I am looking for a crystal among 12 crystals that contain aluminium whose transverse speed of sound is 3.851 km/s, give or take 0.080 km/s. Each candidate is calculated separately with PET-OMAD-S in UPET. The mean atomic mass is already known for every candidate and is listed below.

| candidate | mean atomic mass (u) |
|---|---|
| TaAl2 (P6/mmm) | 78.30 |
| AlGa4InN6 (P3m1) | 42.06 |
| AlGaAg2Te4 (I-4) | 102.86 |
| Al3Pt5 (Cmmm) | 132.04 |
| NbAl7Rh3W (P312) | 64.53 |
| Al6SbAs3P2 (Cm) | 47.53 |
| Al6SbAsP4 (C222) | 40.21 |
| Al2Ga2PN3 (Pm) | 33.30 |
| AlCuTe2 (R-3m) | 86.43 |
| Al2AsN (P3m1) | 35.72 |
| TaVAl6 (Cmmm) | 49.22 |
| AlB4As5 (Imm2) | 44.48 |

Earlier results for crystals that contain aluminium show that those with a higher mean atomic mass mostly have a lower transverse speed of sound. This relation guides the choice among the candidates. Starting with Al6SbAsP4, I obtain a transverse speed of sound of 3.512 km/s. Since the result is below the target, I picked a crystal with a lower mean atomic mass: Al2Ga2PN3, at 33.30 u. It gives 3.843 km/s. The result meets the target value 3.851 km/s, so this is the crystal I was looking for.